Among 10 single layers, the aim was to find one whose electron affinity is 3.8 eV, give or take 0.1 eV. Each candidate was calculated in turn with PBE, using GPAW 26.7.0. The crystal structures themselves come from an earlier relaxation with rev-vdW-DF2. The table below gives the band gap for each candidate, taken from earlier calculations.

| candidate | band gap (eV) |
|---|---|
| PbIF | 2.37 |
| SnSb2Te4 | 0.65 |
| ZnPtO2 | 0.64 |
| MnGeP2Se6 | 0.68 |
| BP | 0.94 |
| PbSb2Te4 | 0.83 |
| Ge2SeS | 1.29 |
| GeS | 1.64 |
| CrBr3 | 1.62 |
| CoCl2 | 0.31 |

Within single layers, earlier results point to a smaller electron affinity for those with a larger band gap in most cases, so I used that as a guide. The first candidate was GeS, with an electron affinity of 3.3 eV. The value falls short, which calls for a smaller band gap. Ge2SeS, with 1.29 eV, gave 3.3 eV. With the result too low, I turned to BP, which has a smaller band gap (0.94 eV), and obtained 4.1 eV. No luck, I'm sorry to say. The search is done, and whilst the results and the guiding rule suggest a band gap somewhere from 0.94 eV to 1.29 eV, there isn't an untried candidate within those bounds. Of everything tested, BP came nearest, at 4.1 eV.